### Searching crystals that contain hafnium for a target formation energy

The aim is to find, among 12 crystals that contain hafnium, one whose formation energy is -1.92 eV/atom to within 0.10 eV/atom. Each candidate is calculated in turn with revTPSS, using VASP. We already have the mean atomic mass for all candidates, as listed below.

| candidate | mean atomic mass (u) |
|---|---|
| HfSiO4 (I4_1/amd) | 45.10 |
| Li2HfTeO6 (R3) | 41.60 |
| HfWC2 (Pmm2) | 96.59 |
| ZrHf3N4 (Pm-3m) | 85.34 |
| HfMoN2 (P4/mmm) | 75.61 |
| HfN (rock salt) | 96.25 |
| HfTiAsC (P3m1) | 78.32 |
| HfNbSi (Ima2) | 99.83 |
| Hf2Rh (I4/mcm) | 153.30 |
| KLaHf2O6 (P4/mmm) | 63.10 |
| HfC (P6_3/mmc) | 95.25 |
| BaHfAl2O6 (I-42m) | 46.58 |

Past results for crystals that contain hafnium point the way: a higher mean atomic mass has mostly come with a higher formation energy, and the choice follows from that.

First up is HfNbSi, with a formation energy of -0.77 eV/atom. The value lies above the target, and KLaHf2O6, whose mean atomic mass of 63.10 u is lower, is tried next. The result is -3.31 eV/atom. From a straight line through the last two results, the target lies at a mean atomic mass of about 83.20 u. The best match left is ZrHf3N4, with 85.34 u, and it gives -1.86 eV/atom. This is the crystal we were looking for, so the search stops here.